# Finding the strain along [001] under uniaxial stress that gives In2Co (Fddd) the wanted uniaxial stress

I want to find the strain along [001] under uniaxial stress at which In2Co (Fddd) has a uniaxial stress of -2.358 GPa, to within 0.200 GPa. The runs use r2SCAN in the unnamed code. The calculations can be set up at -1.5, -0.75, +0.75 and +1.5 %, and at no other settings.

First run: at +1.5 %, the value is 2.163 GPa. So far the result is too high. It is known that more stretching needs more tensile stress. That points to -0.75 % as the next setting, and it gives -1.141 GPa. From the last two runs, a linear estimate gives -1.58 %. The closest setting available is -1.5 %, and it gives -2.334 GPa. That is close enough to the target of -2.358 GPa, and the search stops after three runs.

For reference, here are all of these runs in the order they were carried out.

```
strain (%),uniaxial stress (GPa)
1.5,2.163
-0.75,-1.141
-1.5,-2.334
```